# Finding a crystal with the wanted ionisation energy among films that contain tellurium

The aim is to find, among 11 films that contain tellurium, one whose ionisation energy is 5.051 eV to within 0.040 eV. Each candidate is calculated in turn with LDA, using the unnamed plane-wave code. The table below lists the band gap for each candidate, taken from earlier calculations.

| candidate | crystal structure | film | band gap (eV) |
|---|---|---|---|
| CdPbTe2(11-20) | R-3m | 4.4 Å | 0.936 |
| GaIn3Te4(100) | I-42m | 4.1 Å | 0.315 |
| Zn2CdHg2Te5(010) | Cm | 6.6 Å | 1.204 |
| YBiTeO2(100) | I4mm | 3.9 Å | 1.593 |
| Te5Se(100) | C2 | 17.6 Å | 0.384 |
| AlAgTe2(110) | I-42d | 8.8 Å | 1.336 |
| Zn5Be15Te2S18(11-20) | – | 9 Å, Te at the surface | 2.217 |
| Mg2CdHg2Te3S2(010) | Cm | 8.7 Å | 1.534 |
| ZnHg2Te3(010) | Imm2 | 13.3 Å | 0.577 |
| Y4Te4SeS(100) | Imm2 | 8.9 Å | 0.468 |
| ZnCdTeSe(11-20) | R3m | 12.7 Å | 1.006 |

To pick the next candidate, it helps that in earlier results for films that contain tellurium, those with a larger band gap mostly had a higher ionisation energy. To start, we calculate ZnCdTeSe(11-20) and get 5.343 eV. The result is too high, so the next band gap should be smaller. ZnHg2Te3(010) has 0.577 eV. It gives 5.036 eV. With that, the crystal we were after is found, after two runs.